A screen of crystals that contain selenium for a chosen effective hole mass

Among 8 crystals that contain selenium, we searched for one with an effective hole mass of 0.369 mₑ, within 0.030 mₑ, calculating the effective hole mass with WC in SIESTA for one candidate at a time.

The minimum direct gap of each candidate, known from earlier calculations, is listed below.

```
candidate	structure	minimum direct gap (eV)
LiInSe2	Pna2_1	1.654
Cd5Se4S	I-4m2	0.652
ScAlGaInSe6	R3	0.846
Zn5Se4S	R3m	1.428
MgSe	wurtzite	2.554
Zn4Hg4Se3S5	Cm	0.621
NaLaSe2	R-3m	2.581
Mg5Cd3Se8	P222	1.794
```

Among crystals that contain selenium, a larger minimum direct gap had mostly gone with a larger effective hole mass in earlier results, and this was used to select the next candidate.

The calculation for MgSe, the first candidate, yielded 0.541 mₑ. The value lay above the target, and the search moved to a smaller minimum direct gap. The candidate Mg5Cd3Se8, with a minimum direct gap of 1.794 eV, gave 0.387 mₑ. The search among crystals ended here, as this candidate matched the target within the tolerance.